**A search among crystals that contain nickel for a given effective electron mass**

To find a crystal among 16 crystals that contain nickel whose effective electron mass equals 0.634 mₑ within 0.070 mₑ, we calculated the effective electron mass candidate by candidate using r2SCAN in VASP 6.6.1.

The following table gives, for each candidate, the band gap known from earlier calculations.

```json
[
  {"candidate": "Hf4NiPt3Ge4", "structure": "R3m", "band gap (eV)": 0.889},
  {"candidate": "NiF2", "structure": "P4_2/mnm", "band gap (eV)": 2.992},
  {"candidate": "Na2CrNiF7", "structure": "Imma", "band gap (eV)": 2.992},
  {"candidate": "YVNi2Sn2", "structure": "R3m", "band gap (eV)": 0.413},
  {"candidate": "KMgNiIO6", "structure": "P312", "band gap (eV)": 2.474},
  {"candidate": "TiNi2O4", "structure": "spinel", "band gap (eV)": 1.947},
  {"candidate": "K2SrNiN6O12", "structure": "Fm-3", "band gap (eV)": 1.865},
  {"candidate": "CsNiF3", "structure": "cubic perovskite", "band gap (eV)": 2.984},
  {"candidate": "Hf2NiPtGe2", "structure": "P-4m2", "band gap (eV)": 0.354},
  {"candidate": "TiNiSi", "structure": "half-Heusler", "band gap (eV)": 0.858},
  {"candidate": "BaNiO2", "structure": "Cmcm", "band gap (eV)": 0.791},
  {"candidate": "NiWPb2O6", "structure": "I4/m", "band gap (eV)": 2.247},
  {"candidate": "ScNiAs", "structure": "half-Heusler", "band gap (eV)": 0.556},
  {"candidate": "KNiPS4", "structure": "P4_2/mnm", "band gap (eV)": 1.193},
  {"candidate": "ScNiP", "structure": "half-Heusler", "band gap (eV)": 0.674},
  {"candidate": "CaMgNi4O8", "structure": "I-4", "band gap (eV)": 0.438}
]
```

Among crystals that contain nickel, earlier results indicate that a larger band gap is mostly accompanied by a larger effective electron mass. This relation was used to select the next candidate. We began with ScNiAs, for which the calculation yields 1.006 mₑ. This is above the target, so we turned to a crystal with a smaller band gap, namely Hf2NiPtGe2 (0.354 eV), which gives 0.669 mₑ. Its value matches the target of 0.634 mₑ within the tolerance, so this is the crystal that was sought.